This section searches 12 films with (11-20) faces that contain antimony for one with an electron affinity of 4.2 eV within 0.1 eV. Each candidate's electron affinity is calculated in turn with r2SCAN, using the unnamed code. Each structure had already been relaxed with PBEsol, and these calculations were performed on the resulting geometries. Earlier calculations give the following values of band gap for the candidates.

```
candidate	crystal structure	film	band gap (eV)
Al4SbP3(11-20)	R3m	4.0 Å	2.25
Al3Ga2SbAs4(11-20)	R3m	4.1 Å	1.93
AlInSbP(11-20)	R3m	8.4 Å	1.14
HfTiCo2Sb2(11-20)	R3m	8.4 Å	0.28
In2SbAs(11-20)	R3m	4.5 Å	1.56
GaInSbAs(11-20)	P3m1	10.7 Å	1.14
SrZn2Sb2(11-20)	P-3m1	4.5 Å	1.48
Ga3SbAsP(11-20)	P3m1	6.1 Å	0.40
AlGaIn2Sb4(11-20)	P3m1	11.2 Å	1.13
AlIn4Sb2P3(11-20)	R3m	6.4 Å	0.63
Ga4SbAsP2(11-20)	R3m	8.0 Å	1.17
GaInSb2(11-20)	P3m1	8.9 Å	1.14
```

Among films with (11-20) faces that contain antimony, a larger band gap has mostly gone with a smaller electron affinity in earlier results. This trend is used to choose which candidate to try.

Ga3SbAsP(11-20) is taken first, and its electron affinity is 4.8 eV.

With the value above the target, a candidate with a larger band gap is needed, and AlGaIn2Sb4(11-20) (1.13 eV) gives 3.8 eV.

Drawing a straight line through the two latest results gives a band gap of about 0.84 eV. AlIn4Sb2P3(11-20), with 0.63 eV, is the nearest of those remaining and gives 4.6 eV.

On the basis of the search rule and the values obtained, the required band gap lies between 0.63 eV and 1.13 eV. None of the candidates not yet calculated has a band gap in this interval, and the search therefore stops here. The nearest value obtained was 4.6 eV, for AlIn4Sb2P3(11-20).